At which biaxial strain in the (001) plane the minimum direct gap of Lu2Si2O7 (C2/m) comes to 4.68 eV, within 0.02 eV, is settled here by calculations with optB88-vdW in CP2K. Only the settings 0, +1, +2 and +3 % were available for the runs.

First, 0 % is tried, giving 4.78 eV. A value that is too high at an end of the range leaves just one direction to go. So the search moves to +2 %. This run gives 4.59 eV. Linear estimation from the last two runs gives about +1.1 %. Of the available settings, +1 % lies nearest, and it yields 4.69 eV. This is within the tolerance, so the search ends here.